How to tune the mean nearest-neighbour distance of AuSbO2 (R-3m) through the pressure

At which pressure does the mean nearest-neighbour distance of AuSbO2 (R-3m) reach 2.076 Å? We allow a tolerance of 0.002 Å and find the answer with PBEsol calculations in VASP. It helps to know from the start that runs are possible only at 0, 2.5, 5 and 10 GPa and at no setting in between.

The search starts at 0 GPa, where the result is 2.084 Å. Let us use what we know from physics. The current value is too high, and pressure usually brings the atoms closer together. That points us toward 2.5 GPa, and the calculation gives 2.075 Å. This is within the tolerance, so we stop. In total the search needed two runs. To hit 2.076 Å exactly, we would need a setting of about 2.22 GPa, as an interpolation between the runs shows.